The task is to find, among 10 crystals that contain iodine, one whose minimum direct gap equals 1.656 eV within 0.100 eV. Calculations with TPSS in VASP are done one candidate at a time. Earlier calculations give the formation energy for every candidate. The following table lists them.

| candidate | formation energy (eV/atom) |
|---|---|
| CsSnI3 (cubic perovskite) | -1.063 |
| KGeI3 (cubic perovskite) | -0.868 |
| RbGeI3 (cubic perovskite) | -0.909 |
| NaGeI3 (cubic perovskite) | -0.670 |
| CsBaI3 (cubic perovskite) | -1.804 |
| CsPbI3 (cubic perovskite) | -1.122 |
| MgAlSe2I (P2/m) | -0.775 |
| Li6I3N (P-3m1) | -0.924 |
| TlGeI3 (cubic perovskite) | -0.480 |
| CsSrI3 (cubic perovskite) | -1.795 |

Earlier results suggest a rule that holds for crystals that contain iodine. Where the formation energy is higher, the minimum direct gap is mostly smaller. We follow this rule in choosing candidates.

The starting candidate is CsBaI3. The value obtained is 4.126 eV.

This is too high. The next candidate should have a higher formation energy. We take CsSnI3, with a formation energy of -1.063 eV/atom. It gives 0.580 eV.

Too low. We move to a lower formation energy and select CsPbI3, with -1.122 eV/atom. There the value is 1.600 eV.

The search is complete after three runs. This is the crystal sought.